This search looks for the pressure at which the heat capacity at 300 K of SrO (rock salt) hits 22.07 J/(K·mol of atoms) to within 0.05 J/(K·mol of atoms), using PBEsol as implemented in Quantum ESPRESSO. Only 0, 3, 6, 9 and 12 GPa are available as settings for a run.

The first run, at 0 GPa, gives 22.90 J/(K·mol of atoms). With the first run at an end of the range and its value too high, there is just one side left to search. Next in line is 6 GPa, giving 22.32 J/(K·mol of atoms). From the last two runs, a straight line predicts the target at roughly 8.6 GPa. The nearest setting on offer is 9 GPa. It yields 22.09 J/(K·mol of atoms). That is within the tolerance, so the search ends here.

Below is the full list of runs, in the same order as they were made.

| pressure (GPa) | isobaric heat capacity at 300 K (J/(K·mol of atoms)) |
|---|---|
| 0 | 22.90 |
| 6 | 22.32 |
| 9 | 22.09 |